## Screening crystals of two elements for a target density

Calculations with vdW-DF-cx, performed in SIESTA for one candidate at a time, are used to find which of 13 crystals of two elements has a density of 5.88 g/cm³ to within 0.40 g/cm³.

The candidates are listed below together with their mean atomic mass, which is known beforehand.

| candidate | mean atomic mass (u) |
|---|---|
| SnO2 (I4_1/amd) | 50.24 |
| HfZn2 (cubic Laves) | 103.08 |
| TlF (CsCl type) | 111.69 |
| K2S (antifluorite) | 36.75 |
| NiPt (P4/mmm) | 126.89 |
| SrBi3 (Cu3Au type) | 178.64 |
| AlP (zinc blende) | 28.98 |
| SnS (Pnma) | 75.38 |
| YIn3 (Cu3Au type) | 108.34 |
| Ba2S3 (I4_1md) | 74.17 |
| ZnCu (CsCl type) | 64.46 |
| Cu3Au (Cu3Au type) | 96.90 |
| NaSi (rock salt) | 25.54 |

Earlier results for crystals of two elements show that those with a higher mean atomic mass mostly have a higher density. This guides the choice of candidates.

Starting with HfZn2, one obtains a density of 10.89 g/cm³.

As the result exceeds the target, the next candidate should have a lower mean atomic mass. SnO2, at 50.24 u, is chosen and yields 5.85 g/cm³.

It is thus the crystal that was sought, and the search ends here.